Using r2SCAN+D3(BJ) in VASP, we calculated the band gap of one candidate at a time, looking among 13 crystals of space group Cm for a value of 1.4 eV within 0.1 eV. Before these calculations, the crystal structures had been relaxed with PBE.

We already had the mean atomic mass for all candidates, as shown in the table.

| candidate | mean atomic mass (u) |
|---|---|
| BaLaBi2Sb2 | 156.3 |
| BaCaBi2Sb2 | 139.8 |
| Ga3SbAsP | 72.8 |
| Al3Ga3Bi2Sb3As | 95.7 |
| In6SbAs4P | 95.1 |
| Al2InAsP2 | 50.9 |
| Al5InAs2P4 | 43.6 |
| Bi2Sb2Te3Se3 | 128.1 |
| Al2Ga3InN6 | 38.5 |
| In6Te2C3S | 84.4 |
| Lu4Te3O3 | 113.1 |
| MgZnCd4O6 | 52.9 |
| Al3Ga3BiSb3As2 | 84.5 |

Among crystals of space group Cm, earlier results showed that the band gap was mostly smaller where the mean atomic mass was higher. The search followed this trend.

We began with In6Te2C3S and obtained 0.0 eV. Since the value was below the target, the search moved to a lower mean atomic mass with Al2Ga3InN6, at 38.5 u, which gave 2.1 eV. A straight line through the last two results put the target at a mean atomic mass of about 53.8 u. Of the remaining candidates, MgZnCd4O6 came nearest, at 52.9 u, and gave 0.5 eV. From the last two results, a linear estimate gave a mean atomic mass of about 44.8 u. Of those not yet calculated, Al5InAs2P4 was nearest at 43.6 u. It gave 1.4 eV. The calculation for Al5InAs2P4 gave 1.4 eV, which was within the tolerance, so the search ended there.